Using VASP 6.6.1 at the MS2 level, we search for the biaxial strain in the (0001) plane at which WS2 (P6_3/mmc) attains a minimum direct gap of 1.59 eV, to within 0.02 eV. Structural relaxation was carried out beforehand at the PBE+D3(BJ) level. No settings other than 0, +1.2, +2.4 and +3.6 % were included in the calculations.

A first run is performed at 0 % and gives 1.90 eV. With the extreme setting yielding an excessive value in the first run, the remaining candidates all lie on a single side. The subsequent calculation at +2.4 % returns 1.60 eV. This value meets the target within the tolerance, and no further calculations are required.